The goal is a lattice parameter c of 9.10 Å, within 0.02 Å, for GaIn5As6 (Cm), and the setting we vary is the share of As replaced by Sb. All runs use PBEsol in VASP. Runs are only possible at the following settings: 0, 16.7, 50, 83.3 and 100 %.

Starting from 50 %, the result is 8.82 Å.
This is too low, and a single run does not tell us which way to go, so a second run is made at 16.7 %. It gives 8.64 Å.
That moved away from the target, so we turn around and try 83.3 %, which yields 9.06 Å.
The value changed the right way but fell short, so we push on to 100 %, which yields 9.15 Å.
We have to stop here without a match. The settings 83.3 % and 100 % sit next to each other, and their results bracket the target of 9.10 Å, but both miss it by more than the tolerance allows. The better one is 83.3 %, at 9.06 Å, and a straight line between them crosses the target near 91 %.